This section follows a search for the biaxial strain in the (10-10) plane at which the band gap of BaPb2C2O6F2 (R-3m) equals 5.171 eV within 0.006 eV, using HSE06@PBE in GPAW. These calculations start from structures relaxed with rev-vdW-DF2, not with the method used for the properties themselves. We cannot choose the setting freely, because runs are possible only at -2.25, -1.5, -0.75 and 0 %.

We start at 0 % and obtain 5.289 eV. Since the first run, made at the end of the range, gave a value that was too high, every setting that could lower it lies on the same side. We take -0.75 % next and find 5.252 eV. The linear estimate from the last two runs is about -2.39 %. The nearest available setting is -2.25 %, and there the value is 5.171 eV. This is within the tolerance of the target, so the search ends here.